Find, among 13 crystals of four elements, one with a band gap of 2.4 eV within 0.1 eV. Each candidate is calculated in turn with PBEsol in VASP. Below, formation energy for each candidate, taken from earlier calculations.

```json
[
  {"candidate": "KHf2BiO6 (I-42m)", "formation energy (eV/atom)": -2.7559},
  {"candidate": "KLiH2O2 (Pm)", "formation energy (eV/atom)": -1.4354},
  {"candidate": "MnAl2Pt4Ir (R-3m)", "formation energy (eV/atom)": -0.4821},
  {"candidate": "BaSr2Zr3O9 (P-3m1)", "formation energy (eV/atom)": -3.3819},
  {"candidate": "Hf2GeSnC2 (Imm2)", "formation energy (eV/atom)": 0.1130},
  {"candidate": "SrCaHf2O6 (Fm-3m)", "formation energy (eV/atom)": -3.4110},
  {"candidate": "ZrHfTi2O8 (Amm2)", "formation energy (eV/atom)": -3.2712},
  {"candidate": "Nb4BP2C (P-3m1)", "formation energy (eV/atom)": -0.9131},
  {"candidate": "ScTiAl2O6 (P-3m1)", "formation energy (eV/atom)": -3.1725},
  {"candidate": "HfNb3CN3 (Amm2)", "formation energy (eV/atom)": -1.2883},
  {"candidate": "Ni2Pt2WMo3 (Pmm2)", "formation energy (eV/atom)": -0.1692},
  {"candidate": "CaY2TeSe3 (Pm)", "formation energy (eV/atom)": -1.8067},
  {"candidate": "LaAl2BiO6 (P4_2/mcm)", "formation energy (eV/atom)": -2.8197}
]
```

Earlier results for crystals of four elements show that a higher formation energy mostly goes with a smaller band gap. This guides the choice.

Calculating CaY2TeSe3 first yields a band gap of 0.9 eV. Since the value is too low, ScTiAl2O6 follows, its formation energy being lower at -3.1725 eV/atom. It yields 0.0 eV. ScTiAl2O6 goes the wrong way, contrary to the rule of thumb. So formation energy is not the whole story. We go on. Since the value is too low, BaSr2Zr3O9 follows, its formation energy being lower at -3.3819 eV/atom. It yields 3.2 eV. The result is above the target, so we move to a higher formation energy and take ZrHfTi2O8, at -3.2712 eV/atom. Result: 2.4 eV. This is the crystal sought, found after four runs.